Our question is simple to state: what biaxial strain in the (0001) plane brings the density of ZrSe2 (CdI2 type) to 5.617 g/cm³, to within 0.010 g/cm³? Calculations with LDA in CP2K will tell us. Runs are available at 0, +1, +2 and +3 % and at no other settings.

We start at +1 % and get 5.702 g/cm³.

A value that is too high can be corrected with some basic physics: stretching a crystal usually lowers its density. So we move to +2 %. This gives 5.615 g/cm³.

This is within the tolerance of the target, so the search ends here after two runs.

Exactly 5.617 g/cm³ would come at roughly +1.98 %, as interpolation between the runs shows.